The following question is considered: at which biaxial strain in the (010) plane is a mean nearest-neighbour distance of 2.4025 Å obtained for PtSi (Pnma), within 0.0008 Å? It is answered by calculations with r2SCAN in VASP. The settings open to calculation are restricted to -2.25, -1.5, -0.75 and 0 %.

A first calculation is made at 0 %, giving 2.4182 Å.

Because the current result is too high and stretching a crystal usually moves its atoms apart, the search proceeds to -0.75 %. The value found there is 2.4128 Å.

If the last two runs are joined by a straight line, the target is reached at about -2.18 %. The nearest setting that can be used is -2.25 %, where the value is 2.4021 Å.

The deviation from the target of 2.4025 Å is within the tolerance, so the search stops here, after three runs in all.